Minimum direct gap among crystals that contain zinc

Among 9 crystals that contain zinc, one with a minimum direct gap of 0.704 eV, within 0.100 eV, was sought. Candidates were calculated one after another with GLLB-SC, using GPAW 26.7.0. All crystals were taken in structures that had already been relaxed with PBE.

The candidates are listed below with their known mean atomic mass.

```
candidate     structure  mean atomic mass (u)
Mg3ZnO4          P4/mmm                 25.29
Zn3Cd3Te4Se2       P3m1                100.14
Mg3Zn5O8           Imm2                 32.99
ZnAl2O4          spinel                 26.19
MgZn5O6           P-4m2                 37.27
Zn3CdSe2S2         P3m1                 66.33
TiZnO3              R-3                 32.25
ZnSiN2             P3m1                 30.37
Mg2Zn2SeS3         Amm2                 44.32
```

In earlier results for crystals that contain zinc, those with a higher mean atomic mass tended to have a smaller minimum direct gap. Candidates were chosen with this in mind. The search began with Mg2Zn2SeS3, which gave 3.785 eV. Since the value exceeded the target, the next candidate was Zn3CdSe2S2, with a higher mean atomic mass of 66.33 u. Its result was 1.590 eV. Too high. The search moved to a higher mean atomic mass and chose Zn3Cd3Te4Se2, at 100.14 u, which gave 0.672 eV. This crystal matched the target of 0.704 eV, and the search was ended after three runs.